### Screening crystals that contain zinc for a wanted formation energy

Goal: among 13 crystals that contain zinc, find one whose formation energy is -2.59 eV/atom, allowing 0.10 eV/atom either way. We run PBE+U in VASP 6.6.1 for one candidate at a time.

Here are the candidates with their known mean atomic mass:

| candidate | structure | mean atomic mass (u) |
|---|---|---|
| RbZnFeF6 | Imma | 35.63 |
| Nb2Mn2Zn2O9 | P-3c1 | 38.03 |
| MnZnFe4O8 | F-43m | 33.69 |
| ZnNi2O4 | I4_1/a | 35.25 |
| EuZn10Cd | I4_1/amd | 76.51 |
| V2ZnPb2O8 | Cmce | 54.59 |
| EuZnGa3 | Pm-3m | 85.30 |
| Zn2CoSb2O8 | C2/c | 43.17 |
| Eu2Zn3Si | Pmc2_1 | 88.02 |
| NaZn3FeF9 | P-6c2 | 31.85 |
| Mn4ZnNiO8 | C2/m | 33.70 |
| Gd5Zn2Ru3 | I2_13 | 122.02 |
| Eu10Zn3AlRu6 | R3 | 117.46 |

To choose among the candidates, we lean on earlier results for crystals that contain zinc. In those, a higher mean atomic mass mostly came with a higher formation energy. First up is EuZnGa3, with a formation energy of -0.29 eV/atom. To bring the value down, we choose a crystal with a lower mean atomic mass, namely NaZn3FeF9 (31.85 u). The result is -2.59 eV/atom. This is close enough to the target of -2.59 eV/atom, so the search ends with this crystal after two runs.